For Si2Ge (P3m1) we search for the strain along [0001] under uniaxial stress that gives a minimum direct gap of 0.683 eV within 0.020 eV. Each run is a WC calculation in Elk 10.4.9. Before these calculations, all structures had been relaxed with PBEsol. The setup allows runs at -3, -2, -1 and 0 % and at nothing in between.

Starting point: -2 %, which gives 0.843 eV. Too high, but one point says nothing about the direction. A second run at 0 % gives 1.116 eV.

From the last two runs, a straight line predicts the target at roughly -3.2 %. The nearest setting on offer is -3 %. It yields 0.680 eV. That is close enough to 0.683 eV to count, so the search ends after three runs.

The table below collects every run mentioned so far, kept in the order it was carried out.

```
strain (%),minimum direct gap (eV)
-2,0.843
0,1.116
-3,0.680
```